The task is to find the pressure at which the band gap of SeC2S2N2 (Pnma) reaches 2.273 eV, within 0.007 eV. Calculations with r2SCAN+D4 in the unnamed plane-wave code answer this. Calculations are available only at 0, 0.5, 1 and 1.5 GPa.

Run 1 is at 0 GPa and gives 2.381 eV. A value that is too high came from the first run. That run used a setting at the end of the range. The remaining candidates all lie on one side. 0.5 GPa comes next. The result is 2.320 eV. The last two runs define a straight line. It meets the target at about 0.89 GPa. The next run is at 1 GPa, the nearest available setting, and gives 2.272 eV. The tolerance is met. The search took three runs in total.